We look among 11 crystals of space group P-42_1m for one whose formation energy is -2.7302 eV/atom, to within 0.1000 eV/atom. Each candidate is calculated separately with PBEsol in the unnamed code. For every candidate, the volume per atom is available from earlier calculations. They are listed below.

```
candidate  volume per atom (Å³)
GeSnSe4                  25.260
WMoO4                    10.987
HfSnO4                   12.365
MgTe3                    32.771
NbWO4                    11.375
GeSnS4                   21.396
GeSnO4                   10.763
MgTaNbO6                 11.377
TiVO4                     9.980
BaTe3                    32.951
YAgS2                    20.999
```

Earlier results for crystals of space group P-42_1m show that those with a larger volume per atom mostly have a higher formation energy. That guides the choice here.

1. The first run, for YAgS2, gives -1.3913 eV/atom.
2. Too high. So next a crystal with a smaller volume per atom: TiVO4, whose volume per atom is 9.980 Å³. It gives -2.7529 eV/atom.

With -2.7529 eV/atom, TiVO4 is within the tolerance. Done after two runs.